For 9 films with (110) faces, the aim is to find one with an ionisation energy of 4.7 eV (tolerance 0.1 eV). The ionisation energy was obtained one candidate at a time, using PW91 in VASP. All structures were relaxed with PBEsol before these calculations were carried out. For each candidate, band gap is already known from earlier calculations and is listed here:

```
candidate      crystal structure                     film  band gap (eV)
Al5Ga2N7(110)                  –  11 Å, Ga at the surface          2.447
HfSiO4(110)             I4_1/amd                    4.6 Å          4.055
InAlN2(110)                I-42d                    6.6 Å          1.011
ZnTe(110)            zinc blende                   10.7 Å          1.772
Al5B2N7(110)                   –   11 Å, B at the surface          1.301
AlN(110)                       –  11 Å, Al at the surface          2.597
MgS(110)               rock salt                    5.5 Å          0.799
Sc2Al5N7(110)                  –  11 Å, Sc at the surface          1.563
SiGe(110)            zinc blende          7.9 Å, H-capped          1.257
```

Since earlier results for films with (110) faces show that a higher ionisation energy is mostly found together with a larger band gap, the candidates were chosen accordingly.

The search begins with Al5Ga2N7(110). Its ionisation energy comes out as 6.0 eV. The value is too high. A candidate with a smaller band gap, Al5B2N7(110) at 1.301 eV, was calculated next and yields 6.5 eV. Contrary to the rule of thumb, Al5B2N7(110) moved the result away from the target. Band gap alone does not decide the outcome, and the search goes on. As the result is above the target, MgS(110) was chosen next for its smaller band gap (0.799 eV). This gives 4.7 eV. This crystal is thus the one that was sought, found after three runs.